For GaAlN2 (R-3m), the strain along [0001] under uniaxial stress is varied until the phonon-limited hole mobility at 300 K across the stress comes to 50.35 cm²/(V s) within 0.70 cm²/(V s). Method: PBEsol, program: Quantum ESPRESSO. The mobility also draws on other calculations: HSE06 bands from VASP, and GGA electron–phonon couplings from Quantum ESPRESSO. Calculations can be carried out at -0.8, 0, +0.8 and +1.6 % and at no other settings.

The search begins at 0 %, which gives 40.35 cm²/(V s). Below target. To learn the direction, -0.8 % is tried next: 36.24 cm²/(V s).

The last two runs, joined by a straight line, put the target near +1.95 %. At +1.6 %, the nearest available setting, 50.16 cm²/(V s) is obtained. The result lies within the tolerance of the target, so the search was ended after three runs.